We want to find the strain along [0001] under uniaxial stress at which Zr2HfCN2 (P3m1) has a transverse strain of -0.66 %, allowing a tolerance of 0.07 %. The calculations use PET-OMAD-S in UPET. The available settings for this search are -2.4, -1.2, +1.2 and +2.4 %, so the answer has to be taken from these alone.

At -2.4 %, the starting point, the result is 0.71 %. Because a crystal that is stretched in one direction usually shrinks across it, a result that is too high tells us which side of the range to try next. We therefore choose +1.2 % and obtain -0.33 %. A straight line through the last two runs reaches the target at about +2.3 %. The nearest available setting is +2.4 %, which gives -0.66 %. The result is close enough to the target of -0.66 %, and the search stops after three runs.